# Search over share of Cl replaced by Br for a target density in Cs2CdPbCl6 (P4/mmm)

For Cs2CdPbCl6 (P4/mmm), the share of Cl replaced by Br was sought at which the density equals 4.22 g/cm³ to within 0.03 g/cm³, using UPET with PET-OMat-S. Of all conceivable settings, runs are possible only at 0, 33.3, 50, 83.3 and 100 %.

The search was started at 0 %, where a value of 3.91 g/cm³ was obtained. A value that was too low was obtained with the first run, which used an extreme setting. Settings on one side only are left to be tried. 33.3 % was run next and yielded 4.13 g/cm³. A straight line through the last two runs reaches the target at about 47 %. The nearest available setting, 50 %, gave 4.21 g/cm³. With this result inside the tolerance, the search was concluded after three runs.